Finding the pressure that gives Sr2ZrTiO6 (P4/mmm) the wanted density

The question is at which pressure the density of Sr2ZrTiO6 (P4/mmm) comes to 5.53 g/cm³, within 0.02 g/cm³. It is settled by LDA calculations run in SIESTA. The settings open to us are limited to 0, 5, 10 and 15 GPa.

Starting at 0 GPa: 5.39 g/cm³. Next run: 10 GPa, chosen because the value is too low and pressure raises the density. It gives 5.65 g/cm³. A linear estimate from the last two runs points to about 5.4 GPa. The closest available setting, 5 GPa, gives 5.53 g/cm³. Target reached within the tolerance after three runs, so no further runs are needed.